## Density of FeNi2 (I4/mmm) and the biaxial strain in the (001) plane required for a given value

The density of FeNi2 (I4/mmm) is to be brought to 8.951 g/cm³, within 0.009 g/cm³, by adjusting the biaxial strain in the (001) plane. Each run is a PBEsol calculation in the unnamed code. The available runs are limited to the settings 0, +0.8, +1.6 and +2.4 %.

Starting at 0 %, one obtains 9.022 g/cm³. It is known that stretching a crystal usually lowers its density. With the current value too high, the appropriate next setting is therefore +1.6 %, giving 8.895 g/cm³. Drawing a straight line through the two latest results gives roughly +0.89 %. The run is made at +0.8 %, the nearest available, and returns 8.956 g/cm³. The target of 8.951 g/cm³ is met at +0.8 %, with 8.956 g/cm³, after three runs.

For reference, the runs are set out below in the order in which they were made.

| strain (%) | density (g/cm³) |
|---|---|
| 0 | 9.022 |
| 1.6 | 8.895 |
| 0.8 | 8.956 |